In this exercise, the mean nearest-neighbour distance of 11 crystals that contain gallium is calculated one at a time with PBEsol in VASP until one comes within 0.0200 Å of 1.8733 Å. Below, the known mean atomic mass of each candidate is listed:

```
candidate	mean atomic mass (u)
Al2Ga3InAs2N4 (P1)	48.7
YGaTe2H2 (Pmm2)	69.3
Ga5In2Sb5As2 (Cm)	95.5
Ga3BiSbP (Cm)	95.1
AlGa7As6P2 (Cm)	64.2
GaInSbP (C2/m)	84.3
Ga4InSb2As3 (Cm)	86.2
Al2GaInSb2AsP (Cm)	73.5
Ga2BiAs (P-4m2)	105.8
Ga6Cu2As3PTe4 (Fmm2)	82.0
ScGaCu2O4 (Imm2)	38.2
```

To pick the next candidate, we use a trend seen in earlier results for crystals that contain gallium: a higher mean atomic mass mostly comes with a larger mean nearest-neighbour distance.

The search begins with Ga5In2Sb5As2, whose mean nearest-neighbour distance is 2.5835 Å.

Since the result is too high, we pick a crystal with a lower mean atomic mass, namely ScGaCu2O4 (38.2 u), and get 1.8816 Å.

That is within the tolerance, so this crystal is the answer, found after two runs.